Setting the biaxial strain in the (001) plane to reach a chosen density in TiWO5 (Pmn2_1)

The aim is to find the biaxial strain in the (001) plane that gives TiWO5 (Pmn2_1) a density of 5.34 g/cm³, to within 0.01 g/cm³. We run calculations with PET-OMat-S in UPET to find it. Only the following settings are possible for the runs: -1.6, -0.8, 0, +0.8 and +1.6 %.

We start at 0 %. The result is 5.45 g/cm³.

It is known that stretching a crystal usually lowers its density. The current value is too high, so the next setting was +1.6 %. This run gave 5.34 g/cm³. The target of 5.34 g/cm³ is met at +1.6 %, with 5.34 g/cm³. In total we made two runs.